Identifying a crystal with a prescribed minimum direct gap among films with (010) faces

To find a crystal among 12 films with (010) faces whose minimum direct gap equals 1.0 eV within 0.1 eV, we calculated the minimum direct gap candidate by candidate using r2SCAN in VASP.

Earlier calculations provide the mean nearest-neighbour distance for each candidate, and these values are collected in the following table.

```
candidate	crystal structure	film	mean nearest-neighbour distance (Å)
AlIn2SbP2(010)	Imm2	8.6 Å	2.52
Ag4TeSe(010)	Pc	4.3 Å	2.55
TaNbO5(010)	P2_1/m	9.6 Å	1.88
GaIn2SbAs2(010)	Imm2	19.3 Å	2.56
LiInSe2(010)	Pna2_1	12.6 Å	2.53
Al2InSb2As(010)	Cm	8.7 Å	2.55
Pb3TeSe2(010)	C2/c	13.2 Å	2.93
AlGa2InP4(010)	Cm	9.8 Å	2.36
In3AsPN(010)	Cm	4.0 Å	2.23
Ta2O5(010)	Cmmm	19.7 Å	1.93
GaIn2Sb3(010)	Imm2	20.3 Å	2.73
ZrHfO4(010)	Pmmn	7.1 Å	2.01
```

The choice of candidates was guided by earlier results for films with (010) faces, in which a larger mean nearest-neighbour distance mostly goes together with a smaller minimum direct gap.

The initial calculation, for TaNbO5(010), gives 2.5 eV. As the value lies above the target, the search continued with AlGa2InP4(010), which has a larger mean nearest-neighbour distance of 2.36 Å and gives 2.0 eV. The value exceeds the target, and we therefore selected GaIn2Sb3(010), whose mean nearest-neighbour distance of 2.73 Å is larger. Its calculation gives 0.5 eV. A straight line through the last two results puts the target at a mean nearest-neighbour distance of about 2.61 Å. Of those left, GaIn2SbAs2(010) comes nearest (2.56 Å), and it gives 0.6 eV. This is below the target, so we turned to a crystal with a smaller mean nearest-neighbour distance, namely AlIn2SbP2(010) (2.52 Å), which gives 1.0 eV. The crystal thus meets the target of 1.0 eV within the tolerance and is the one the search was aimed at.